At which biaxial strain in the (001) plane does the band gap of SnO2 (rutile) come to 1.11 eV, within 0.01 eV? This is found out here by a series of calculations with revTPSS, carried out in VASP 6.6.1. Calculations can be run only at the following settings: -1.6, -0.8, 0, +0.8 and +1.6 %.

To begin with, a calculation is made at 0 %. It gives 1.00 eV.

So far the value is too low. One run is not enough to show which way to go, so the calculation is repeated at -0.8 %, giving 1.07 eV.

A straight line through the last two runs reaches the target at about -1.26 %. The nearest setting available is -1.6 %, where 1.14 eV is obtained.

The target of 1.11 eV lies between the results for the neighbouring settings -1.6 % and -0.8 %, but neither result is within the tolerance. No setting meets the target. The closest is -1.6 %, with 1.14 eV. A straight line between the two results reaches the target at about -1.26 %.